### Searching among crystals that contain rhenium for a crystal with a chosen formation energy

Target for this search: a formation energy of -0.465 eV/atom, within 0.040 eV/atom, among 12 crystals that contain rhenium. Candidates are calculated in turn with r2SCAN in VASP 6.6.1. Each candidate comes with a known mean atomic mass, listed here.

\begin{tabular}{lr}
\hline
candidate & mean atomic mass (u) \\
\hline
Re3MoTe4S4 (R3m) & 107.77 \\
Cr3Re7 (P3m1) & 145.95 \\
OsRe7 (P-6m2) & 186.71 \\
Ba2LiReO6 (Fm-3m) & 56.38 \\
TaRe3Te4S4 (R3m) & 114.85 \\
NbRe2 (CdI2 type) & 155.11 \\
TaReWP3 (Cm) & 107.32 \\
NbRe (Cmmm) & 139.56 \\
Re3P (I-42m) & 147.40 \\
VRe (CsCl type) & 118.58 \\
Ta3Re7 (P3m1) & 184.63 \\
HfReSi (P-62m) & 130.93 \\
\hline
\end{tabular}

Earlier results for crystals that contain rhenium show that those with a higher mean atomic mass mostly have a higher formation energy. This guides the choice among the candidates.

The search begins with TaRe3Te4S4, which gives -0.540 eV/atom. The value lies below the target. A candidate with a higher mean atomic mass is needed. VRe, at 118.58 u, gives -0.448 eV/atom. With this result the crystal that was looked for has been found.